**Finding the strain along [100] under uniaxial stress at which Li2Al2SiGe3O12 (P1) reaches a target volume per atom**

For Li2Al2SiGe3O12 (P1), a volume per atom of 10.855 Å³ is wanted, within 0.007 Å³. The strain along [100] under uniaxial stress that gives it is found from PET-OMat-S calculations in UPET 0.3.1. Runs are possible only at -1.6, -0.8, 0, +0.8 and +1.6 %.

First, 0 % is tried. It gives 10.786 Å³. +1.6 % is chosen next. The reason is that the current value is too low and stretching a crystal usually gives it more volume. The run at +1.6 % gives 10.853 Å³. This lies within the tolerance of the target. The search is finished after two runs.